To find the biaxial strain in the (001) plane that gives Rb3KNi2O4 (Amm2) a strain normal to the plane of -1.17 % within 0.10 %, I ran a series of PBE calculations with the unnamed plane-wave code. I could run the calculations only at the following settings: -2.4, -1.2, +1.2 and +2.4 %.

A first run at -1.2 % resulted in 0.71 %. The last result was too high, and because a crystal that is stretched in a plane usually gets thinner across it, the following run used +1.2 %. It returned -0.52 %. A straight line through the last two runs reaches the target at about +2.5 %. The nearest available setting is +2.4 %, and it gave -1.11 %. Since this value lies within the tolerance, no further runs were needed, and the search took three runs in total.